Maximum gap near the Fermi level among point defects in crystals that contain phosphorus

For 8 point defects in crystals that contain phosphorus, the maximum gap near the Fermi level is not yet known. The crystal that reaches 0.53 eV, within 0.01 eV, is located by calculating the candidates successively with PBEsol in SIESTA.

The table below gives, for each candidate, the change in volume per atom obtained in earlier calculations.

```
candidate  crystal structure                      defect  change in volume (%)
SrLiIn3P4              P-43m                    8.33% Cd                 -0.14
CdP2                  Pna2_1                    12.5% Au                 -1.58
Al2B3PN4                Imm2                    16.7% Si                  4.15
Cs2P3                   Fmmm   K-doped, cell of 30 atoms                 -1.10
LiMgP                  P-62m                    16.7% Te                  6.61
Cu3PSe4               Pmn2_1  Si-doped, cell of 32 atoms                  0.03
GaInP2                  P3m1  Cd-doped, cell of 36 atoms                  0.75
Ga3InP4                P-43m                    12.5% Si                  0.96
```

The selection is guided by a trend found earlier for point defects in crystals that contain phosphorus: those with a larger change in volume per atom tend to have a smaller maximum gap near the Fermi level.

The first calculation concerns Cd-doped GaInP2, and the result is 0.70 eV. A larger change in volume per atom is called for, as the last value was too high. For Ga3InP4 with 12.5% Si, with a change in volume per atom of 0.96 %, the calculation gives 0.53 eV. Its value lies within the tolerance, and this crystal is accordingly the one that was sought. The search required two runs.